To find which of 10 crystals that contain gallium has a formation energy of −1.90 eV/atom within 0.07 eV/atom, candidates are calculated singly with PBEsol in VASP 6.6.1. The table lists the mean nearest-neighbour distance of each candidate from earlier calculations.

| candidate | mean nearest-neighbour distance (Å) |
|---|---|
| Li2GaPTe (P4/mmm) | 2.55 |
| Sc2GaInS6 (Cm) | 2.39 |
| Ga6Cu2AsP3Te4 (Fmm2) | 2.44 |
| Al5GaAg6O12 (P-31m) | 1.97 |
| GaIn5Sb6 (P3m1) | 2.78 |
| MgGaInO4 (Imma) | 2.02 |
| Ga3InAs2N2 (Pm) | 2.13 |
| ScAl2Ga2N5 (R3m) | 1.93 |
| GaInS2 (P4/mmm) | 2.69 |
| La2Al3Ga3Pt4 (P6/mmm) | 2.69 |

Among crystals that contain gallium, a larger mean nearest-neighbour distance has mostly gone with a higher formation energy in earlier results. The search uses this to pick the next candidate. First, GaIn5Sb6 is calculated: −0.06 eV/atom. The target lies below this value, so Al5GaAg6O12, at a smaller mean nearest-neighbour distance of 1.97 Å, is calculated next: −1.94 eV/atom. This is the crystal sought. The search took two runs.